Here we search 12 crystals of space group Pmn2_1 for a density of 6.564 g/cm³, allowing 0.300 g/cm³ either way. Every calculation is a PET-OMat-S run in UPET, made for one candidate before moving on.

For every candidate the mean atomic mass is known beforehand, as listed here.

```
candidate	mean atomic mass (u)
Cu3PS4	43.7
HfTiSi2	70.6
ZnGeB2C	34.3
IrSbS	115.3
InNiPdSb	100.4
NiCuAuSn	109.5
MnCoB2	33.9
TiAlPdAs	64.0
In2SbAs	106.6
TiNbO4	34.1
NiIrGe2	99.0
Zr2SiGe	70.8
```

Previous results for crystals of space group Pmn2_1 suggest that a higher mean atomic mass generally accompanies a higher density. The choice of candidate is guided by this.

For the first candidate, Cu3PS4, we obtain a density of 4.157 g/cm³. Too low, so a higher mean atomic mass is wanted. We take Zr2SiGe (70.8 u), which yields 6.399 g/cm³. So this is the crystal we were seeking, and no further candidates need be examined.